The target is a bulk modulus of 241.76 GPa for Pt (fcc), with an accepted deviation of 5.00 GPa. The required share of Pt replaced by Au is found from a series of PET-OMAD-S calculations in UPET 0.3.1. No setting other than 0, 25, 50, 75 and 100 % can be used in a run.

The initial setting is 50 %, for which the calculation gives 218.15 GPa. As the value falls short of the target and the direction of change is not yet known, a further run at 75 % is carried out. It yields 187.39 GPa. From a linear estimate based on the last two results, the target is expected near 31 %. The closest setting that can be used is 25 %, where 238.56 GPa is obtained. The target is thereby met within the tolerance, so no further runs are made.

All runs described above are listed in the table below in the order in which they were carried out.

```
share replaced (%)  bulk modulus (GPa)
50                              218.15
75                              187.39
25                              238.56
```